Target: a maximum zone-centre phonon frequency without LO shift of 277 cm⁻¹, within 20 cm⁻¹. Candidates: 10 crystals of space group I-42m. Method: PET-OMat-S in UPET 0.3.1, one calculation per candidate.

Here is the volume per atom for each candidate, taken from earlier calculations.

```json
[
  {"candidate": "ScZn2CuSe4", "volume per atom (Å³)": 24.20},
  {"candidate": "LaYTi2O6", "volume per atom (Å³)": 12.08},
  {"candidate": "ZnAu2SnSe4", "volume per atom (Å³)": 27.00},
  {"candidate": "ZnAu2SnS4", "volume per atom (Å³)": 23.28},
  {"candidate": "Pd4PtRuSi6", "volume per atom (Å³)": 16.09},
  {"candidate": "HfNb3S8", "volume per atom (Å³)": 19.53},
  {"candidate": "LaAl2FeO6", "volume per atom (Å³)": 10.32},
  {"candidate": "ZnAu2SnTe4", "volume per atom (Å³)": 32.66},
  {"candidate": "CoCu2PbSe4", "volume per atom (Å³)": 23.64},
  {"candidate": "Mg2InCuS4", "volume per atom (Å³)": 22.38}
]
```

Among crystals of space group I-42m, a larger volume per atom has mostly gone with a lower maximum zone-centre phonon frequency without LO shift in earlier results. That is used here to pick candidates.

We start with HfNb3S8. Its maximum zone-centre phonon frequency without LO shift comes out at 383 cm⁻¹. Above target. Next is ZnAu2SnS4, chosen for its larger volume per atom (23.28 Å³), and it gives 288 cm⁻¹. This crystal meets the target, so the search is done.